Which of 11 crystals that contain aluminium has an elastic constant C12 of 132 GPa, within 5 GPa? To answer this, the elastic constant C12 was calculated one candidate at a time using PBEsol in VASP. The following table summarises the formation energy of each candidate as known from earlier calculations.

```
candidate         structure  formation energy (eV/atom)
AlGa2PN2              I-4m2                      -0.635
Al3Ag            Cu3Au type                       0.020
ScAlGa2N4             P-42m                      -1.046
AlGa2N3                P3m1                      -0.918
Al2GaBN4              I-42m                      -1.112
Al5RhW2              P4/mmm                      -0.114
LaAlO3     cubic perovskite                      -3.449
AlIn2As2P             I-4m2                      -0.268
ScAlInN3               P3m1                      -1.007
LaAlO3                 R-3c                      -3.454
MgTiAl2N4             P-6m2                      -1.204
```

Previous results for crystals that contain aluminium reveal a tendency for a higher formation energy to accompany a lower elastic constant C12, and the candidates were chosen with this in mind.

The search begins with AlGa2PN2, for which the calculation gives 56 GPa. As this is too low, a crystal with a lower formation energy was needed, so MgTiAl2N4 (formation energy of -1.204 eV/atom) came next and gave 235 GPa. A straight line through the last two results puts the target at a formation energy of about -0.877 eV/atom. Of the remaining candidates, AlGa2N3 comes closest with -0.918 eV/atom, and it gives 119 GPa. From a linear estimate based on the last two results, the target lies at a formation energy of about -0.950 eV/atom. I therefore chose ScAlInN3, the nearest remaining candidate with -1.007 eV/atom, which gives 134 GPa. This meets the target of 132 GPa within the tolerance, so the search ends with this crystal after four runs.